Which of 15 films that contain tin had a surface energy of 0.339 J/m², to within 0.040 J/m², was determined by calculating one candidate at a time with SevenNet-l3i5 in SevenNet.

The following table gives the mean nearest-neighbour distance of the candidates, as found in earlier calculations.

| candidate | crystal structure | film | mean nearest-neighbour distance (Å) |
|---|---|---|---|
| AuSn(10-10) | NiAs type | 15.0 Å | 2.86 |
| ScAuSn(110) | half-Heusler | 11.5 Å | 2.77 |
| Ti3Sn2Sb2(001) | C2/m | 10.7 Å | 2.74 |
| Ge2SnN4(010) | P2_1/m | 8.1 Å | 1.86 |
| ThCo2Sn2(100) | P4/nmm | 6.6 Å | 2.58 |
| InSn(010) | C2/m | 6.6 Å | 3.12 |
| CdSnAs2(110) | I-42d | 8.6 Å | 2.63 |
| SnSb(001) | rock salt | 12.2 Å | 2.98 |
| LiAuSn(11-20) | P6_3/mmc | 9.5 Å | 2.78 |
| Mg2Sn(111) | antifluorite | 11.7 Å | 2.90 |
| CuAuSn8(010) | C222 | 6.1 Å | 2.79 |
| Cu3AuSn4(10-10) | P-3m1 | 7.2 Å | 2.60 |
| TiCo2Sn(110) | Heusler | 4.2 Å | 2.48 |
| Mn2FeSn(100) | Ama2 | 4.2 Å | 2.50 |
| Cu2AuSn(100) | Ama2 | 4.4 Å | 2.61 |

In earlier results for films that contain tin, those with a larger mean nearest-neighbour distance had mostly shown a lower surface energy. The candidates were selected on this basis.

The search started with Cu2AuSn(100), for which the result was 0.729 J/m². A result that high called for a larger mean nearest-neighbour distance. The next candidate, AuSn(10-10), with a mean nearest-neighbour distance of 2.86 Å, gave 0.329 J/m². This crystal met the tolerance, and the search stopped after two runs.